Biaxial strain in the (100) plane and the minimum direct gap of GaAlP2 (P-4m2)

Calculations with HSE06 in VASP 6.6.1 show at which biaxial strain in the (100) plane the minimum direct gap of GaAlP2 (P-4m2) comes to 1.9 eV, within 0.1 eV. All structures were first relaxed with PBEsol. The calculations here used those structures. The available settings are -2.4, -1.6, -0.8 and 0 %. No others can be used.

We start at 0 %. The result is 2.4 eV. The search started from an extreme setting. That run gave a value that was too high. All remaining settings therefore lie on one side. The next choice was -1.6 %, which gave 2.1 eV. A linear estimate from the last two runs points to about -2.67 %. We run the closest setting, -2.4 %, and get 1.9 eV. This is within the tolerance, and the search ends.